How the biaxial strain in the (0001) plane sets the band gap of Sc2AlGaO6 (P-6m2)

This section asks which biaxial strain in the (0001) plane gives Sc2AlGaO6 (P-6m2) a band gap of 3.23 eV, within 0.01 eV. Each run is a PBEsol calculation in Quantum ESPRESSO 7.5. Runs can be carried out at -3.6, -2.4, -1.2 and 0 % but not in between or beyond these settings.

The search begins at 0 %, with a result of 3.19 eV. Next came -2.4 %, which gave 3.28 eV. It was chosen because the first run, made at the outermost setting, had produced a value that was too low, leaving only the settings on one side. From a linear estimate based on the last two runs, the target lies at about -1.1 %. Running at -1.2 %, the nearest available setting, yields 3.23 eV. Since this lies within the tolerance, no further runs are needed.